Finding a wanted maximum atomic spin moment among crystals that contain palladium

Using FLEUR with PBE, we go through 13 crystals that contain palladium, one at a time, to find a maximum atomic spin moment of 3.360 μB within 0.100 μB.

For each candidate, the density of states near the Fermi level is known from earlier calculations and appears below.

```
candidate           DOS within 0.2 eV of the Fermi level (states/eV per atom)
MnNi6Pd (P4/mmm)                                                        1.406
Ni3Pd (Cmmm)                                                            1.671
FePd3 (Pmmn)                                                            0.632
Ni2Pd (P6_3/mmc)                                                        2.014
FePdPt (P3m1)                                                           0.781
Ni3Pd (Cu3Au type)                                                      1.664
InCoAgPd (P3m1)                                                         0.856
Fe2Ag3Pd3 (P4mm)                                                        1.208
VPd3 (I4/mmm)                                                           0.849
MnFeNi3Pd3 (P4mm)                                                       0.693
CoNi2Pd (C2/m)                                                          1.251
Fe2Co3Pd3 (P-4m2)                                                       0.764
Mn2Ag3Pd3 (I4mm)                                                        0.338
```

For crystals that contain palladium, earlier results suggest a simple guide: a higher density of states near the Fermi level usually comes with a smaller maximum atomic spin moment. We start with Ni3Pd (Cu3Au type), whose maximum atomic spin moment comes out as 0.760 μB. The value falls short, so we look for a lower density of states near the Fermi level. FePd3 has 0.632 states/eV per atom and gives 3.312 μB. That meets the target of 3.360 μB, and this crystal is the one we were after.